The search seeks, among 11 crystals of space group Pmm2, one with a Young's modulus of 81.44 GPa to within 10.00 GPa, calculating each candidate in turn with MACE-MPA-0 in MACE 0.3.16.

For each candidate, the volume per atom from earlier calculations is as follows.

| candidate | volume per atom (Å³) |
|---|---|
| TaCo8NiMo2 | 11.794 |
| Fe3Co2Ni7 | 11.193 |
| Pt2WMo | 15.293 |
| Cu5AgSn2 | 15.304 |
| Ti4TeO7 | 14.104 |
| ZnCd3Te2SeS | 30.504 |
| AlAg6As | 17.735 |
| MnFeCoNi5 | 11.325 |
| LiZrNbCu | 16.659 |
| Fe3CoNi5Pd3 | 12.489 |
| TaVN2 | 9.907 |

The choice is guided by earlier results for crystals of space group Pmm2, in which the Young's modulus is mostly lower where the volume per atom is larger.

Calculation begins with AlAg6As, whose Young's modulus is 53.84 GPa.

Since the value is too low, LiZrNbCu follows, with its smaller volume per atom of 16.659 Å³. The result is 68.29 GPa.

Too low, so the search turns to a smaller volume per atom, choosing Cu5AgSn2 (15.304 Å³), which gives 77.02 GPa.

This crystal meets the criterion, and the search concludes after three runs.